## Screening crystals that contain hafnium for a given elastic constant C11

Target: an elastic constant C11 of 232 GPa, within 10 GPa, among 10 crystals that contain hafnium. Candidates are computed one by one using r2SCAN in VASP 6.6.1. Below are the mean nearest-neighbour distances of the candidates, as found in earlier calculations.

```json
[
  {"candidate": "HfSe", "structure": "WC type", "mean nearest-neighbour distance (Å)": 2.712},
  {"candidate": "HfAl", "structure": "P4/mmm", "mean nearest-neighbour distance (Å)": 2.962},
  {"candidate": "KLaHf2O6", "structure": "P4/mmm", "mean nearest-neighbour distance (Å)": 2.202},
  {"candidate": "Hf2SeN2", "structure": "P-3m1", "mean nearest-neighbour distance (Å)": 2.277},
  {"candidate": "ZrHfSiGeO8", "structure": "I-4m2", "mean nearest-neighbour distance (Å)": 1.757},
  {"candidate": "Hf2SiGeO8", "structure": "I-4m2", "mean nearest-neighbour distance (Å)": 1.754},
  {"candidate": "HfPtGe", "structure": "half-Heusler", "mean nearest-neighbour distance (Å)": 2.654},
  {"candidate": "HfPt", "structure": "CsCl type", "mean nearest-neighbour distance (Å)": 2.867},
  {"candidate": "HfBeAg2S4", "structure": "I-42m", "mean nearest-neighbour distance (Å)": 2.276},
  {"candidate": "HfTiCl6", "structure": "Fm-3m", "mean nearest-neighbour distance (Å)": 2.446}
]
```

Earlier results for crystals that contain hafnium show that those with a larger mean nearest-neighbour distance mostly have a lower elastic constant C11, which guides the choice.

1. The first candidate is HfAl, with an elastic constant C11 of 200 GPa.
2. Since the value is too low, we pick HfPt with its smaller mean nearest-neighbour distance (2.867 Å) and obtain 227 GPa.

The result is within tolerance, so this is the crystal sought, and the search ends after two runs.